Target: a bulk modulus of 61 GPa, with a tolerance of 2 GPa. Candidates: 12 crystals that contain phosphorus. Each is calculated in turn with MACE-MPA-0+D3(BJ) in MACE.

For each candidate, the volume per atom from earlier calculations is listed here.

| candidate | structure | volume per atom (Å³) |
|---|---|---|
| CdAgPO4 | Cmcm | 12.72 |
| Al2In2Sb3P | Pmm2 | 29.02 |
| Al2GaAsP2 | Imm2 | 21.01 |
| Ga5InAs3P3 | Pm | 22.37 |
| In4As3P | P-43m | 27.96 |
| In5AsP4 | I-4m2 | 26.46 |
| InPO4 | I4_1/amd | 11.21 |
| ZnCdP2O7 | C2 | 11.67 |
| Al2Ga6P7N | Pm | 18.95 |
| In8As7P | I-42m | 28.33 |
| Al3AsP2 | Cc | 20.93 |
| GaInP2 | P3m1 | 23.09 |

For crystals that contain phosphorus, earlier results show that the bulk modulus is mostly lower where the volume per atom is larger. We let this guide the search.

1. We start with CdAgPO4. Its bulk modulus comes out as 105 GPa.
2. The value is above the target. A larger volume per atom is therefore sought, and Ga5InAs3P3 (22.37 Å³) is calculated next, giving 77 GPa.
3. A linear estimate based on the last two results gives a volume per atom of about 27.88 Å³. The closest remaining candidate, In4As3P with 27.96 Å³, gives 62 GPa.

The value is within the tolerance, so the search ends with this crystal after three runs.